There are 9 crystals that contain rubidium to choose from. We want one whose maximum zone-centre phonon frequency without LO shift is 602 cm⁻¹, to within 10 cm⁻¹. The maximum zone-centre phonon frequency without LO shift is calculated for each candidate in turn, with GPAW at the PBEsol level. Each candidate comes with a known mean atomic mass, shown here.

| candidate | structure | mean atomic mass (u) |
|---|---|---|
| Rb2Se | antifluorite | 83.30 |
| RbYSeO | Pmm2 | 67.34 |
| Rb2GeF6 | Fm-3m | 39.73 |
| RbMgSb | P4/nmm | 77.18 |
| Rb2AlInSe4 | I-42m | 78.58 |
| RbAgI2 | P-3m1 | 111.78 |
| RbKO | P4/nmm | 46.85 |
| Rb2HgSnTe4 | I-42m | 125.08 |
| Rb2Mg2SbP | P4mm | 62.05 |

Earlier results for crystals that contain rubidium show a trend. Those with a higher mean atomic mass mostly have a lower maximum zone-centre phonon frequency without LO shift. We use this to guide the choice.

For RbKO, the first candidate, we get 344 cm⁻¹.

The result is below the target. The next candidate should have a lower mean atomic mass. We take Rb2GeF6, whose mean atomic mass is 39.73 u, and get 599 cm⁻¹.

The result is close enough to the target. So this crystal is the one we wanted.